The aim is to find the pressure at which the lattice parameter a of SnPb6S7 (R-3m) reaches 4.19 Å, within 0.01 Å. This is determined by calculations with PET-MAD-S 1.6 in UPET 0.3.1. The set of admissible settings is restricted to 0, 1.5, 3 and 4.5 GPa.

Starting at 0 GPa, the value obtained is 4.22 Å. At this stage the result is too high. It is known that pressure usually shortens the lattice parameters. The search therefore moves to 1.5 GPa, where the calculated value is 4.18 Å. The result matches the target within the tolerance, and the workflow stops after two runs. By interpolation between the runs, exactly 4.19 Å corresponds to a setting of approximately 1.12 GPa.